Which biaxial strain in the (001) plane gives InNi3Cu3Bi (Pm) a mean nearest-neighbour distance of 2.544 Å, within 0.001 Å? Runs with PBEsol in VASP settle it. You can run the calculation at -0.5, 0, +0.5 and +1 %, but at no other setting.

The first run, at 0 %, gives 2.551 Å. The value is too high, and with only one run the direction is open, so a second run is made at +0.5 %. Result: 2.548 Å. A straight line through the last two results points to roughly +1.17 %. We take +1 %, the nearest setting available, and get 2.545 Å. The target is met at +1 %, with 2.545 Å, after three runs in total.

Table of the runs described above, in the order made:

| strain (%) | mean nearest-neighbour distance (Å) |
|---|---|
| 0 | 2.551 |
| 0.5 | 2.548 |
| 1 | 2.545 |